Using r2SCAN in GPAW, we calculate the density of Ga2AsP (P-4m2) at several settings of the biaxial strain in the (001) plane, looking for the one that gives 4.751 g/cm³ within 0.008 g/cm³. Runs are available at -3, -2, -1 and 0 % and at no other settings.

We start at 0 % and get 4.696 g/cm³. A value that is too low can be corrected with some basic physics: stretching a crystal usually lowers its density. So we move to -2 %. This gives 4.805 g/cm³. A linear estimate from the last two runs points to about -1.0 %. The nearest setting available is -1 %, and there the result is 4.749 g/cm³. That is within the tolerance, and no further runs are needed.